The question was at which pressure the band gap of Cd2GeSnO6 (R3) reached 1.35 eV, within 0.02 eV. I answered it with calculations using PBE in GPAW 26.7.0. I was limited to runs at 4, 8, 12 and 16 GPa, so no intermediate settings were tried.

At 12 GPa, the first result was 1.21 eV. The result fell short of the target, and I did not yet know which way to go, so I ran 4 GPa next to find out. It gave 0.87 eV. The last two runs, joined by a straight line, pointed to about 15.3 GPa. The closest setting I could use was 16 GPa, and it gave 1.36 eV. With that run inside the tolerance, the search was complete after three runs.

Here are all the runs described above, in the order I ran them:

| pressure (GPa) | band gap (eV) |
|---|---|
| 12 | 1.21 |
| 4 | 0.87 |
| 16 | 1.36 |